The task is to find, among 11 crystals of space group P-6m2, a crystal with a lattice parameter a of 3.858 Å, within 0.050 Å. Candidates are calculated one at a time with PBEsol+D3(BJ) in SIESTA 5.4.2.

For every candidate, the mean atomic mass is known in advance, as listed here.

| candidate | mean atomic mass (u) |
|---|---|
| CsCdCO3F | 46.3 |
| Zn2BrCl3 | 52.8 |
| Ga2TeSe | 86.5 |
| RbCdCO3F | 39.6 |
| NaCdCO3F | 30.6 |
| Ca2BrCl3 | 44.4 |
| Ga2SeS | 62.6 |
| Cd2BrCl3 | 68.5 |
| KCdCO3F | 32.9 |
| Cd2SeS | 84.0 |
| Mg2BrCl3 | 39.1 |

In earlier results for crystals of space group P-6m2, the lattice parameter a is mostly smaller when the mean atomic mass is higher. This relation is used to select the next candidate.

The first candidate is KCdCO3F, with a calculated lattice parameter a of 4.998 Å. The result is too high. The next candidate, Cd2BrCl3, has a higher mean atomic mass (68.5 u) and gives 4.490 Å. Since the value exceeds the target, a crystal with a higher mean atomic mass is chosen next. This is Ga2TeSe, at 86.5 u, which gives 3.898 Å. The result agrees with the target of 3.858 Å within the tolerance. The search ends with this crystal.